The biaxial strain in the (0001) plane is sought at which the mean nearest-neighbour distance of ScAl3O6 (R3) comes to 1.8440 Å, to within 0.0006 Å. Runs use rigid-ion Morse with LAMMPS 22 Jul 2025. The entries for this crystal cover -1.5, -1, -0.5 and 0 % and no other settings.

A first calculation at 0 % yields 1.8482 Å. The value so far is too high. Since stretching a crystal usually moves its atoms apart, the next run uses −1 %, which gives 1.8408 Å. A linear estimate through the last two points gives about −0.57 %, so the next run is at −0.5 %. It yields 1.8443 Å. The result meets the target of 1.8440 Å within the tolerance. The search is complete.